Search over thickness of a film with (0001) faces for a target mean nearest-neighbour distance of Ni (hcp)

Runs with SevenNet-0 in SevenNet were carried out on Ni (hcp) to find the thickness of a film with (0001) faces that gives a mean nearest-neighbour distance of 2.469 Å, within 0.001 Å. Only the settings 4.1, 8.2, 12.3 and 16.3 Å are available for the runs.

A first run was made at 16.3 Å, giving 2.477 Å. The first run used an extreme setting and gave too high a value. The search can therefore proceed in one direction only, and 12.3 Å is selected next. The result is 2.475 Å. Since the last step moved in the right direction but fell short, a run further on, at 8.2 Å, was made and gave 2.469 Å. The tolerance is met, so the search is ended here.